Among 12 crystals of space group Pm-3m that contain oxygen, the aim is to find one with a Young's modulus of 70.8 GPa, within 9.0 GPa. The Young's modulus is calculated with r2SCAN in VASP, one candidate at a time. The starting point is the formation energy of each candidate, taken from earlier calculations. The table lists them.

```
candidate	formation energy (eV/atom)
Sr3PbO	-1.661
Ca3PbO	-1.776
Ba3GeO	-1.498
Sc3InO	-1.636
Ca3SnO	-1.815
Na3AgO	-0.748
Mg3ZnO4	-2.672
Mg3CuO4	-2.453
Sc3GaO	-1.659
Ca3SiO	-1.638
Mg3CdO4	-2.444
Sc3AlO	-1.587
```

Among crystals of space group Pm-3m that contain oxygen, a higher formation energy mostly goes with a smaller value of the Young's modulus, according to earlier results. The search uses this relation.

Mg3CdO4 is calculated first. The result is 241.1 GPa. Since the result is too high, a candidate with a higher formation energy is chosen. Ba3GeO has a formation energy of -1.498 eV/atom and gives 68.5 GPa. This crystal is therefore the one sought, and the search ends.